The question is at which thickness of a film with (110) faces the mean nearest-neighbour distance of BP (zinc blende) reaches 1.9270 Å, within 0.0010 Å. I answered it with r2SCAN calculations in VASP 6.6.1. Only 4.8, 9.6, 14.4 and 19.2 Å are available as settings for the runs.

The first run is at 4.8 Å and gives 1.9217 Å. The opening run was at the limit of the settings and gave too low a value. All other settings are therefore on the same side, and 9.6 Å came next. It returned 1.9268 Å. That result is within the tolerance of the target, which ends the search.